The task: find, among 12 crystals that contain cadmium, a crystal whose formation energy equals -0.390 eV/atom to within 0.050 eV/atom. PBE calculations in GPAW 26.7.0 handle one candidate at a time.

For each candidate, the mean atomic mass is already known:

```
candidate      structure  mean atomic mass (u)
Zr4AlCdC2          P-6m2                  66.0
Cs2CdPbBr3Cl3       Cmmm                  93.1
Lu6CdAu             Pm-3                 169.9
LiMgCdPd           F-43m                  62.5
ScCdSi             P-6m2                  61.8
Mg3Zn4CdS8            Pm                  44.0
Zn2CdTe3            P3m1                 104.3
Li4CdPdPb2           R3m                  82.6
CdHgS2            Pmn2_1                  94.3
Mg2Zn3CdO6            C2                  37.8
CdCu3Se2S2          P3m1                  65.6
ZrCdS3              R-3c                  60.0
```

We let earlier results guide the choice: for crystals that contain cadmium, the formation energy is mostly higher where the mean atomic mass is higher.

1. Zr4AlCdC2 comes first. Its formation energy is -0.664 eV/atom.
2. Too low, so we turn to a higher mean atomic mass and pick Li4CdPdPb2 (82.6 u). The result is -0.359 eV/atom.

This meets the target -0.390 eV/atom, so this crystal is the one we look for. The search ends after two runs.